Calculations with PBE+D3(BJ) in VASP are used to find the pressure at which the lattice parameter c of WTeS (P-6m2) equals 12.7606 Å to within 0.0300 Å. Runs can only be made at the following settings: 0, 1.5, 3 and 6 GPa.

Starting at 0 GPa, the result is 12.9690 Å. The result so far is too high, and pressure usually shortens the lattice parameters. On that basis the search continues with 3 GPa, which returns 12.6101 Å. Fitting a straight line to the last two results puts the target near 1.7 GPa. A run at 1.5 GPa, the nearest available setting, yields 12.7621 Å. That meets the target of 12.7606 Å within the set tolerance, so no further runs are needed.